Among 11 crystals that contain oxygen, the one with a band gap of 3.451 eV, within 0.100 eV, is sought. The band gap is calculated with PBE in CP2K for one candidate at a time. Earlier calculations provide the formation energy for each candidate. These values are collected below.

```
candidate	structure	formation energy (eV/atom)
Mn3Cu2O5	R-3m	-1.115
Ca2Br2O	Cmmm	-2.226
GaBiO3	R-3c	-1.297
TiSnO4	I-4m2	-2.160
Lu2YBiO6	P4/mmm	-2.314
SrRuO3	cubic perovskite	-1.751
ReW2S6O3	Cmmm	-0.687
ZrTiSi2N4O2	P1	-1.738
TiSiO4	P4_122	-2.797
AlGaO3	Pmn2_1	-2.272
Nb2Pb2O7	Fd-3m	-2.104
```

Among crystals that contain oxygen, earlier results show that the band gap is mostly smaller where the formation energy is higher. The candidates are chosen with this in mind.

1. A first calculation is made for Ca2Br2O, yielding 3.268 eV.
2. This result is below the target, so a crystal with a lower formation energy is taken next: Lu2YBiO6, whose formation energy is -2.314 eV/atom. It gives 0.000 eV.
3. Contrary to expectation, Lu2YBiO6 gives a value further from the target. This indicates that the formation energy is not all that counts, and further candidates are considered. A lower formation energy is sought in the next candidate because the last result lies below the target. This leads to TiSiO4, with -2.797 eV/atom, which gives 3.472 eV.

The target is thereby met within the tolerance, and this crystal is taken as the one looked for.